**A numerical search through crystals that contain rubidium for a wanted band gap**

Using GPAW 26.7.0 with HSE06@PBE, I determine which of 13 crystals that contain rubidium has a band gap of 5.6 eV, to within 0.2 eV, by calculating one candidate after another. I took the crystal structures from a previous relaxation with PBEsol. Known beforehand is the mean atomic mass of each candidate, as listed here:

```
candidate,mean atomic mass (u)
RbAuO (I4/mmm),99.48
RbGaO2 (Fd-3m),46.80
Rb3TaO8 (I-42m),47.11
RbKF2 (P4/mmm),40.64
RbLiTa2O6 (Fm-3m),55.03
Rb2CdSe2O6 (R-3m),48.84
RbKAlAgF6 (F-43m),37.34
RbLaTa2O7 (P4/mmm),63.48
RbGaTeSe (Fmmm),90.44
RbAuTe (Pmma),136.68
RbHSO4 (P2_1/c),26.08
RbBF4 (Cmcm),28.71
CsRbBa2I6 (Pmn2_1),125.44
```

Guide for the search: among crystals that contain rubidium, earlier results show that a higher mean atomic mass mostly comes with a smaller band gap.

For the first candidate, RbAuTe, the result is 1.2 eV.

The value is below the target. I move to RbLaTa2O7, whose mean atomic mass is lower (63.48 u), and obtain 4.1 eV.

Since the result falls short of the target, I choose RbKF2, with a lower mean atomic mass of 40.64 u. It yields 7.8 eV.

Linear estimate from the last two results: the target at a mean atomic mass near 54.22 u. The closest remaining candidate is RbLiTa2O6, with 55.03 u, and it yields 4.0 eV.

A straight line through the last two results puts the target at a mean atomic mass of about 48.97 u. Among the remaining candidates, Rb2CdSe2O6 comes nearest (48.84 u). It gives 5.5 eV.

This is the crystal sought. The search is complete.